## Finding the pressure at which MgCu2 (cubic Laves) reaches a target volume per atom

The goal is a volume per atom of 13.24 Å³ for MgCu2 (cubic Laves), within 0.09 Å³, by adjusting the pressure. The runs below were done with PBEsol in Quantum ESPRESSO. Runs can be set up at 0, 5, 10, 15 and 20 GPa, but not at any setting other than these.

I started at 10 GPa, which gives 12.81 Å³. The value so far is too low. Since pressure lowers the volume per atom, the next setting to try is 5 GPa, which gives 13.26 Å³. This result is close enough to 13.24 Å³, and the search ends after two runs. Interpolated between the calculated points, the setting for exactly 13.24 Å³ is roughly 5.22 GPa.